Tuning the volume per atom of In4Ni3Sn (P4mm) by strain along [110] under uniaxial stress

At what strain along [110] under uniaxial stress is the volume per atom of In4Ni3Sn (P4mm) equal to 18.597 Å³, within 0.005 Å³? SevenNet-0 calculations in SevenNet give the answer. The search is limited to 0, +0.75, +1.5 and +2.25 %, as runs at other settings are not possible.

First run: +0.75 %, result 18.623 Å³. 0 % comes next, because stretching a crystal usually gives it more volume and the value so far is too high. It gives 18.594 Å³. Close enough to the target. Search finished after two runs. An interpolation between the runs gives about +0.078 % for exactly 18.597 Å³.